Selecting a crystal by effective hole mass among crystals that contain tellurium

PBE+D3(BJ) calculations in VASP are run one candidate at a time to find which of 13 crystals that contain tellurium has an effective hole mass of 0.508 mₑ, within 0.030 mₑ.

From earlier calculations, the band gap is known for every candidate:

\begin{tabular}{lrr}
\hline
candidate & structure & band gap (eV) \\
\hline
Bi4TeSeS4 & Cm & 0.43 \\
Ga6In2Te3Se5 & P3m1 & 0.33 \\
W2Mo2Te3S5 & Cm & 0.97 \\
AlGaTe2 & P3m1 & 0.43 \\
Al8Te4Se3S & P3m1 & 0.88 \\
ScBi2SbTe4Se2 & Pm & 0.55 \\
Ga4TeSe3 & Cm & 0.55 \\
HgPbTeSe & P6\_3mc & 0.50 \\
Mo5Te3Se7 & Cm & 0.66 \\
Mo3Te2S4 & Cm & 0.55 \\
Te2S & C2 & 0.49 \\
Al7GaTe4Se4 & R3m & 0.59 \\
Ga4Te2SeS & Pm & 0.49 \\
\hline
\end{tabular}

Guiding the choice here is a trend from earlier results for crystals that contain tellurium, in which a larger band gap mostly comes with a larger effective hole mass.

Mo3Te2S4 is the first candidate. Its effective hole mass is 0.906 mₑ.

Too high. Next comes Ga6In2Te3Se5, whose band gap is smaller at 0.33 eV, and it gives 0.122 mₑ.

Since the result is too low, HgPbTeSe is chosen for its larger band gap (0.50 eV). It gives 0.528 mₑ.

This matches the target of 0.508 mₑ within the tolerance, and after three runs the crystal sought has been found.